The task was to identify which of 11 crystals of four elements has a maximum zone-centre phonon frequency without LO shift of 310.05 cm⁻¹ within 30.00 cm⁻¹. The maximum zone-centre phonon frequency without LO shift was computed successively for individual candidates with PBEsol in VASP 6.6.1.

Earlier calculations provide the volume per atom for all candidates, as summarised below.

\begin{tabular}{lrr}
\hline
candidate & structure & volume per atom (Å³) \\
\hline
NaSc2AgO4 & C2/m & 12.00 \\
AlGaIn2Sb4 & P-42m & 31.67 \\
K2Al2Sb2O7 & P-3m1 & 17.20 \\
SrLi4Se2I2 & P4/mmm & 27.47 \\
Sc2InBN4 & P4/mmm & 11.14 \\
ScTaPb2O6 & Amm2 & 13.63 \\
Rb2Al2Sb2O7 & P-3m1 & 18.06 \\
ScAlB2N4 & P3m1 & 8.99 \\
TiAlNiCu & P4mm & 12.89 \\
MgSn2SeS2 & I4/mmm & 22.89 \\
Mg2ZnCdO4 & P4mm & 10.60 \\
\hline
\end{tabular}

Earlier results establish a tendency within crystals of four elements: those with a larger volume per atom mostly have a lower maximum zone-centre phonon frequency without LO shift. The candidates were chosen with this in mind.

1. The calculation for Sc2InBN4, taken first, gives 1080.76 cm⁻¹.
2. The value lies above the target. The next candidate, SrLi4Se2I2, has a larger volume per atom of 27.47 Å³ and gives 412.53 cm⁻¹.
3. Linear estimation from the two most recent results points to a volume per atom of about 29.97 Å³. Among the remaining crystals, AlGaIn2Sb4, with 31.67 Å³, is closest and gave 297.51 cm⁻¹.

The result lies within the tolerance, and this crystal is therefore the one sought.